Problem: at which biaxial strain in the (0001) plane does the density of Zr3Ge3N8 (R3) reach 5.086 g/cm³, within 0.006 g/cm³? I answer this with PBE calculations in VASP 6.6.1. For the calculations, I am limited to 0, +0.8, +1.6 and +2.4 %.

Starting at 0 %, I get 5.195 g/cm³.

With the value too high, I use the fact that stretching a crystal usually lowers its density and pick +1.6 % next. This gives 5.123 g/cm³.

The straight line through the last two runs crosses the target at about +2.42 %. I therefore calculate at +2.4 %, the nearest setting, which yields 5.084 g/cm³.

With this I have met the target of 5.086 g/cm³ after three runs.